### Finding the share of Ti replaced by Hf that gives TiTe (WC type) a wanted lattice parameter a

The question is which share of Ti replaced by Hf gives TiTe (WC type) a lattice parameter a of 3.666 Å, allowing a deviation of 0.005 Å. I answer it with UPET, at the PET-OMat-S level. The available settings are limited to 0, 33.3, 50, 83.3 and 100 %. No other settings can be run.

The first run, at 33.3 %, gives 3.715 Å. The value is above the target. A single run does not tell me the direction, so I try 0 % next and get 3.666 Å. This meets the target of 3.666 Å within the tolerance, so no further run is needed.